Problem: at which biaxial strain in the (001) plane does the density of Zr2HfTiO8 (Pm) reach 3.647 g/cm³, to within 0.007 g/cm³? This is answered by calculations with PBE in CP2K. We may carry out runs at -3, -1.5, 0, +1.5 and +3 % and at no intermediate or additional settings.

We start at -3 % and obtain 3.761 g/cm³. So far the result is too high, and stretching a crystal usually lowers its density. This points to 0 %, where we obtain 3.670 g/cm³. Since the last step did not go far enough, +3 % is tried next, giving 3.629 g/cm³. Linearly, the target would lie at about +1.7 %. The closest setting available is +1.5 %. It gives 3.648 g/cm³. That is close enough to the target, so we stop here.